I search 11 crystals of three elements for a volume per atom of 24.045 Å³, within 0.600 Å³. Each candidate gets its own AM05 calculation in SIESTA.

I start from the known mean atomic mass of the candidates, listed here.

| candidate | structure | mean atomic mass (u) |
|---|---|---|
| TiAlW2 | P4/mmm | 110.63 |
| AlGa2P3 | I-4m2 | 43.23 |
| NbCu3Te4 | P-43m | 99.24 |
| Mg4GePb | P4/mmm | 62.84 |
| Hg3PbS4 | P-43m | 117.15 |
| InNi2Au | P4/mmm | 107.29 |
| Mg2SnO4 | Pbam | 33.05 |
| Al2NiRh | Heusler | 53.89 |
| NbAlRu2 | Heusler | 80.51 |
| Hg2TeSe | P-4m2 | 151.94 |
| InAgSn2 | C2/m | 115.03 |

Earlier results for crystals of three elements show that those with a higher mean atomic mass mostly have a larger volume per atom, and I use that to guide the choice.

The first candidate is TiAlW2, with a volume per atom of 15.437 Å³.

Too low, so I move to a higher mean atomic mass. Hg2TeSe has 151.94 u and comes out at 31.280 Å³.

The value is too high. Next is InAgSn2, with a lower mean atomic mass of 115.03 u, and it gives 24.170 Å³.

This meets the target 24.045 Å³ within the tolerance, and the search ends with this crystal.